# Choosing the share of Te replaced by Se at which Li2AlGaTe4 (Pc) attains a required formation energy

For Li2AlGaTe4 (Pc), which share of Te replaced by Se gives a formation energy of −0.68 eV/atom, within 0.03 eV/atom? We answer this with calculations in SIESTA 5.4.2, using PBEsol. Only the settings 0, 37.5, 50, 75 and 100 % are available for calculation.

We begin at 37.5 %, which gives −0.76 eV/atom. The value is too low. A single run cannot tell us in which direction to move, so we try 75 % next, which gives −0.90 eV/atom.

From the last two runs, a linear estimate places the target near 16 %. The run at 0 %, the nearest available, yields −0.62 eV/atom. Since 0 % and 37.5 % are adjacent settings whose results lie on opposite sides of −0.68 eV/atom, and neither is close enough, no setting satisfies the tolerance. The best available is 0 %, which gives −0.62 eV/atom. Linear interpolation suggests the target would lie at about 16 %.